Among 14 sheets that contain selenium, one with an ionisation energy of 6.06 eV, within 0.04 eV, was sought. Candidates were calculated one after another with r2SCAN+D4, using VASP. The geometries used here came from an earlier relaxation with PBE+D3(BJ). The following table lists the band gap of every candidate, as obtained in earlier calculations.

```json
[
  {"candidate": "As2Se3", "form": "2 layers", "band gap (eV)": 0.91},
  {"candidate": "BiSb3Te3Se3", "form": "2 layers", "band gap (eV)": 0.15},
  {"candidate": "BiSbTeSe2", "form": "single layer", "band gap (eV)": 1.19},
  {"candidate": "Bi2TeSe2", "form": "2 layers", "band gap (eV)": 0.99},
  {"candidate": "InSe", "form": "single layer", "band gap (eV)": 2.11},
  {"candidate": "BiSb3Te4Se2", "form": "single layer", "band gap (eV)": 0.93},
  {"candidate": "Al2SeS", "form": "2 layers", "band gap (eV)": 2.04},
  {"candidate": "Bi2Sb4Te6Se3", "form": "single layer", "band gap (eV)": 0.97},
  {"candidate": "Sb2Se3", "form": "3 layers", "band gap (eV)": 0.95},
  {"candidate": "InBiTeSe2", "form": "single layer", "band gap (eV)": 0.71},
  {"candidate": "Bi4Se5S", "form": "2 layers", "band gap (eV)": 0.75},
  {"candidate": "GaSe", "form": "4 layers", "band gap (eV)": 1.57},
  {"candidate": "Ga2SeS", "form": "4 layers", "band gap (eV)": 1.83},
  {"candidate": "Bi4Te5Se", "form": "2 layers", "band gap (eV)": 0.72}
]
```

In earlier results for sheets that contain selenium, those with a larger band gap tended to have a higher ionisation energy. Candidates were chosen with this in mind.

1. For the first candidate, Bi4Se5S, the result was 5.79 eV.
2. The result was too low, so a crystal with a larger band gap was taken next: BiSbTeSe2, whose band gap is 1.19 eV. It gave 5.76 eV.
3. The result for BiSbTeSe2 moved away from the target, against the rule of thumb, so the band gap was not all that counted. To raise the value, GaSe was calculated next, its band gap being 1.57 eV and thus larger. The result was 5.49 eV.
4. Contrary to the rule of thumb, GaSe gave a value further from the target. The band gap alone did not decide the outcome. A candidate with a larger band gap was needed because the result was too low. InSe, with 2.11 eV, gave 6.30 eV.
5. From the last two results, a straight line gave a band gap of about 1.95 eV for the target. Al2SeS, at 2.04 eV, was the nearest remaining crystal and gave 6.06 eV.

The search ended here, since this was the crystal that had been sought.